Which of 10 crystals of space group Fm-3m that contain fluorine has a band gap of 3.741 eV, within 0.200 eV? The band gap is calculated for one candidate at a time with PBEsol in FLEUR. Each crystal structure had been relaxed with r2SCAN beforehand. The mean atomic mass of each candidate is already known and listed below.

| candidate | mean atomic mass (u) |
|---|---|
| In2SiF6 | 41.30 |
| HfVF6 | 42.93 |
| RbKCa2F6 | 31.87 |
| Cs2NiF6 | 48.72 |
| K3InF6 | 34.61 |
| NaPF6 | 20.99 |
| Rb2KAlF6 | 35.10 |
| K2SiF6 | 24.47 |
| Rb2SiF6 | 34.78 |
| Cs2SiF6 | 45.32 |

For crystals of space group Fm-3m that contain fluorine, previous calculations show a trend: as the mean atomic mass rises, the band gap mostly falls. A higher mean atomic mass therefore suggests a smaller band gap.

We begin with Rb2SiF6. Its band gap comes out as 7.308 eV. The result is above the target. We turn to Cs2NiF6, whose mean atomic mass is higher at 48.72 u, and obtain 1.720 eV. The last two results, joined by a straight line, reach the target at a mean atomic mass of about 43.68 u. Next comes HfVF6, the closest left at 42.93 u, which gives 1.569 eV. For HfVF6 the value went the wrong way, although the rule of thumb suggested otherwise. The mean atomic mass alone does not decide the outcome. To raise the result, we choose Rb2KAlF6, whose mean atomic mass of 35.10 u is lower. The calculation gives 6.611 eV. A straight line through the last two results puts the target at a mean atomic mass of about 39.56 u. Of the remaining candidates, In2SiF6 comes nearest, with 41.30 u, and it gives 3.708 eV. That settles the search: this crystal is the one wanted.